**Screening crystals that contain tantalum for a target density of states near the Fermi level**

Using SIESTA with PBE, we screen 14 crystals that contain tantalum one by one for a density of states near the Fermi level of 0.71 states/eV per atom within 0.04 states/eV per atom. Previously calculated volumes per atom of the candidates are given below.

```
candidate  structure  volume per atom (Å³)
TaW2Mo          Cmm2                 16.56
TaPb2SbO6     P4/mmm                 15.04
TaNb2VSi4       Pmm2                 15.45
Ta3Nb3Ge2        R32                 17.38
TaCoRhRu        Pmmm                 13.96
TaRuWMo        F-43m                 15.96
TaW        CsCl type                 17.06
Ta2AlCu         Pmmm                 15.98
TaNb2C3        P-3m1                 11.30
Hf2Ta3C5        C2/m                 11.72
TaWSi4          Cmmm                 14.22
ZrTaCN        P4/mmm                 11.81
ZrTa           P-3m1                 20.66
TaAlCoIr        P4mm                 14.00
```

The choice is guided by earlier results for crystals that contain tantalum: those with a larger volume per atom mostly have a higher density of states near the Fermi level.

The first candidate, Hf2Ta3C5, gives 0.27 states/eV per atom. Since the value lies below the target, we turn to TaWSi4, whose volume per atom is larger at 14.22 Å³. It gives 0.24 states/eV per atom. TaWSi4 departs from the expected trend, moving away from the target. Factors beyond the volume per atom matter, and the search continues. Since the value lies below the target, we turn to TaW, whose volume per atom is larger at 17.06 Å³. It gives 0.73 states/eV per atom. With this result, the crystal matching 0.71 states/eV per atom is found.